This search covers 8 crystals of space group Fm-3m that contain aluminium. The target maximum zone-centre phonon frequency without LO shift is 269 cm⁻¹, within 4 cm⁻¹. Candidates are calculated one after the other with SevenNet-0 in SevenNet 0.13.0.

For each candidate, earlier calculations provide the volume per atom. These values are listed below.

| candidate | volume per atom (Å³) |
|---|---|
| TaAlPb2O6 | 12.41 |
| La2ScAlO6 | 12.17 |
| TiAlBi2O6 | 11.93 |
| Y2TiAlO6 | 11.01 |
| Ca2TaAlO6 | 11.59 |
| La2AlFeO6 | 11.69 |
| Ba2NbAlO6 | 13.17 |
| YAl3 | 19.11 |

Guide for the search: in earlier results for crystals of space group Fm-3m that contain aluminium, the maximum zone-centre phonon frequency without LO shift is mostly lower where the volume per atom is larger.

The search starts with TiAlBi2O6. Result: 703 cm⁻¹.

The result is too high. Next is a crystal with a larger volume per atom: YAl3, with 19.11 Å³. It gives 267 cm⁻¹.

It meets the target of 269 cm⁻¹ within the tolerance. The search stops after two runs.